### Finding a crystal with a chosen maximum zone-centre phonon frequency without LO shift among crystals that contain phosphorus

Out of 14 crystals that contain phosphorus, the goal is one with a maximum zone-centre phonon frequency without LO shift of 638.8 cm⁻¹, within 6.0 cm⁻¹. Candidates are calculated one after another with PBEsol+D3 in SIESTA.

For each candidate the mean atomic mass is already available:

```
candidate	mean atomic mass (u)
AlInAsP (R3m)	62
LiZnP (half-Heusler)	34
Al3AsP2 (Imm2)	36
AlGa3Bi2P2 (Amm2)	90
In2AsP (P-4m2)	84
Al2SbP (P3m1)	52
P2Te2Se (R-3m)	79
InP (zinc blende)	73
Al2PN (Cm)	25
Al3SbAsP (P3m1)	51
AlP (zinc blende)	29
AlGa3Sb2P2 (Amm2)	68
GaInP2 (P3m1)	62
In3AsP2 (Imm2)	80
```

Looking at earlier results for crystals that contain phosphorus, the ones with a higher mean atomic mass mostly show a lower maximum zone-centre phonon frequency without LO shift, so the mean atomic mass serves as a guide in the choice.

1. The calculation for In3AsP2, the first candidate, gives 331.4 cm⁻¹.
2. We are below the target, so I chose Al2PN, which has a lower mean atomic mass (25 u). The calculation gives 642.5 cm⁻¹.

So this crystal is the one, found after two runs.